Screening crystals that contain lead by maximum zone-centre phonon frequency without LO shift

Calculations with PBEsol in GPAW 26.7.0 are run on 10 crystals that contain lead, one after the other, until one has a maximum zone-centre phonon frequency without LO shift of 341.68 cm⁻¹ within 20.00 cm⁻¹. The candidates and their known mean atomic mass are listed here.

| candidate | structure | mean atomic mass (u) |
|---|---|---|
| Zn2PbSeS2 | I-4m2 | 80.2 |
| SnPbO3 | P4mm | 74.8 |
| BaPbO3 | cubic perovskite | 78.5 |
| Si3Ge6SnPb2 | P31m | 87.8 |
| ZnPbTeSe | P3m1 | 119.8 |
| HgPb2TeS2 | P3m1 | 134.5 |
| CaPbPBr | Pmm2 | 89.5 |
| SnPbTeS | R3m | 121.4 |
| TiSnPb2O6 | Fm-3m | 67.7 |
| NaPbO2 | P4/mmm | 65.5 |

For crystals that contain lead, a higher mean atomic mass mostly goes with a lower maximum zone-centre phonon frequency without LO shift. The choice of candidate follows this.

The search begins with SnPbO3. The calculated maximum zone-centre phonon frequency without LO shift is 646.20 cm⁻¹.

To bring the value down, a crystal with a higher mean atomic mass is chosen. This is SnPbTeS (121.4 u), which gives 162.31 cm⁻¹.

This is too low. A crystal with a lower mean atomic mass is next: CaPbPBr, with 89.5 u. It gives 292.70 cm⁻¹.

Drawing a straight line through the last two results gives a mean atomic mass near 77.5 u. Next is BaPbO3, with 78.5 u. It gives 564.80 cm⁻¹.

Linear estimate: a mean atomic mass of about 87.5 u. Nearest candidate left: Si3Ge6SnPb2, with 87.8 u. Result: 344.33 cm⁻¹.

This is the crystal sought. The search ends after five runs.